Finding the strain along [0001] under uniaxial stress at which AlIn2N3 (P3m1) reaches a wanted volume per atom

Here I determine the strain along [0001] under uniaxial stress at which AlIn2N3 (P3m1) reaches a volume per atom of 13.759 Å³, within 0.006 Å³, by calculation with PBEsol in GPAW 26.7.0. The settings available to me are 0, +0.5, +1 and +1.5 %, and nothing in between.

I start at 0 %, which gives 13.745 Å³. The result is too low. I know that stretching a crystal usually gives it more volume, so the next setting is +1 %. It gives 13.808 Å³. I choose +0.5 %, which lies between 0 % and +1 %, because the target lies between their results. This gives 13.776 Å³. No setting meets the tolerance. 0 % and +0.5 % are neighbours and bracket the target of 13.759 Å³, yet both miss it. I take 0 % as the closest, with 13.745 Å³, and note that linear interpolation puts the target at about +0.23 %.